# Locating a crystal of a given surface energy among films that contain cobalt

Among 12 films that contain cobalt, we look for a surface energy of 2.266 J/m², within 0.060 J/m², and run LDA in VASP 6.6.1 on one candidate at a time. Previous calculations supply the mean nearest-neighbour distance for each candidate, listed here.

```
candidate          crystal structure    film  mean nearest-neighbour distance (Å)
CoAg(11-20)                  WC type   5.3 Å                                 2.37
AlCoNiAs(010)                 Pmc2_1  17.1 Å                                 2.29
CoPd(10-10)                    P-3m1   9.1 Å                                 2.43
FeCoNi(010)                     Imm2   3.5 Å                                 2.36
ScNbCo2Sb2(11-20)                R3m   4.2 Å                                 2.34
Co3NiSi2(010)                 P2_1/m   7.3 Å                                 2.26
InCoCuAu(110)                  F-43m   4.3 Å                                 2.54
CoSn(10-10)                   P6/mmm  14.9 Å                                 2.52
In2CoNi(110)                  P4/mmm   4.3 Å                                 2.60
Sc3CoC4(100)                    Immm   6.8 Å                                 1.80
Al8Co3(100)                     C2/m   8.1 Å                                 2.39
Co2PdSi6(10-11)                P-3m1  12.4 Å                                 2.28
```

Earlier results for films that contain cobalt show that those with a larger mean nearest-neighbour distance mostly have a lower surface energy. This guides the choice of candidates. The search starts with ScNbCo2Sb2(11-20) and yields 1.935 J/m². The value falls short, so we move to Co3NiSi2(010), with a smaller mean nearest-neighbour distance of 2.26 Å. It returns 2.848 J/m². A linear estimate from the last two results suggests a mean nearest-neighbour distance of about 2.31 Å. Among those left, AlCoNiAs(010) is nearest, at 2.29 Å. Its result is 2.411 J/m². After three runs, the search ends without a match. The results so far and the search rule place the mean nearest-neighbour distance of the wanted crystal between 2.29 Å and 2.34 Å, yet none of the untried candidates falls in that range. The closest result belongs to AlCoNiAs(010), at 2.411 J/m².